Calculations with r2SCAN+D3(BJ) in GPAW 26.7.0 determine the minimum direct gap of 14 sheets that contain selenium, one at a time, until one comes to 0.877 eV, within 0.050 eV. The following values of mean nearest-neighbour distance come from earlier calculations on the candidates.

| candidate | form | mean nearest-neighbour distance (Å) |
|---|---|---|
| GeSn3Se8 | 2 layers | 2.6441 |
| Bi2Te2Se | turned 180°, Te over Te | 3.0150 |
| Ga4Se3S | 2 layers | 2.4110 |
| In2SeS | parallel, S over a hollow | 2.5818 |
| HfSe2 | 2 layers | 2.6685 |
| WMoSe4 | 2 layers | 2.5252 |
| Al2SeS | parallel, Se over Al | 2.3777 |
| Mo2Se3S | single layer | 2.4634 |
| HfSeS | parallel, Se over S | 2.5846 |
| Hf2SeS3 | 3 layers | 2.5595 |
| SnSeS | parallel, Se over S | 2.6239 |
| W2Se3S | single layer | 2.4667 |
| MoSeS | single layer | 2.4401 |
| GaInSeS | turned 180°, Se over In | 2.4912 |

Earlier results for sheets that contain selenium show that those with a larger mean nearest-neighbour distance mostly have a smaller minimum direct gap. This trend guided the choice of candidates.

The search starts with Al2SeS, which gives 2.910 eV. The result exceeds the target. Bi2Te2Se, whose mean nearest-neighbour distance is larger at 3.0150 Å, follows and gives 0.868 eV. The search ends with this crystal, which meets the target of 0.877 eV after two runs.